## Screening crystals that contain aluminium for a target band gap

Which of 11 crystals that contain aluminium has a band gap of 0.861 eV, within 0.080 eV? To find out, we calculate the band gap for one candidate after another with AM05 in SIESTA 5.4.2.

We already have the mean atomic mass for all candidates, and it is listed here.

```json
[
  {"candidate": "YAlN2 (R-3m)", "mean atomic mass (u)": 36.0},
  {"candidate": "Al3BP4 (P-43m)", "mean atomic mass (u)": 27.0},
  {"candidate": "AlInO3 (R3m)", "mean atomic mass (u)": 38.0},
  {"candidate": "AlGaH6 (Imma)", "mean atomic mass (u)": 12.8},
  {"candidate": "AlRu2W (Heusler)", "mean atomic mass (u)": 103.2},
  {"candidate": "TaAlNiRu (P4mm)", "mean atomic mass (u)": 91.9},
  {"candidate": "Y2AlSi2Sn (C2/m)", "mean atomic mass (u)": 63.3},
  {"candidate": "AlCuO2 (P6_3/mmc)", "mean atomic mass (u)": 30.6},
  {"candidate": "AlAs (Pa-3)", "mean atomic mass (u)": 51.0},
  {"candidate": "AlNi (CsCl type)", "mean atomic mass (u)": 42.8},
  {"candidate": "AlInAs2 (R3m)", "mean atomic mass (u)": 72.9}
]
```

The choice is guided by a pattern seen in earlier results for crystals that contain aluminium: a higher mean atomic mass mostly comes with a smaller band gap.

The first candidate is AlNi, and its band gap comes out as 0.000 eV. Below target. A candidate with a lower mean atomic mass is taken: AlGaH6, mean atomic mass = 12.8 u, giving 0.889 eV. This crystal meets the tolerance, and the search closes after two runs.